Determination of the biaxial strain in the (001) plane at which TaNbW2 (Pmmm) attains a target density

The question addressed was at which biaxial strain in the (001) plane the density of TaNbW2 (Pmmm) attains 15.57 g/cm³, within 0.03 g/cm³. It was answered by SevenNet-0 calculations performed with SevenNet. Calculations can be performed only at the following settings: -1.5, 0, +1.5 and +3 %.

The starting point was +1.5 %, for which 15.38 g/cm³ was found. A value that is too low has been obtained up to this point. Since stretching a crystal usually lowers its density, the setting 0 % is selected next, and the result is 15.55 g/cm³. The target of 15.57 g/cm³ is thus met within the tolerance, and the search is ended after two runs.